# Choosing the strain along [010] under uniaxial stress that gives GaGeSnSb3Te8 (Pm) a wanted density

The question here is at which strain along [010] under uniaxial stress the density of GaGeSnSb3Te8 (Pm) reaches 6.729 g/cm³, within 0.005 g/cm³, and we answer it with PBE+D3(BJ) calculations in VASP. What we have to work with is a fixed set of settings, namely -2.4, -1.2, 0, +1.2 and +2.4 %.

The first run is at 0 %, and it comes out at 6.753 g/cm³. What we have so far is too high. Physics helps here: stretching a crystal usually lowers its density. Following that, the next setting is +1.2 %, and it gives 6.728 g/cm³. This lands close enough to 6.729 g/cm³, so we are done after two runs. For exactly 6.729 g/cm³, interpolation between the runs gives about +1.15 %.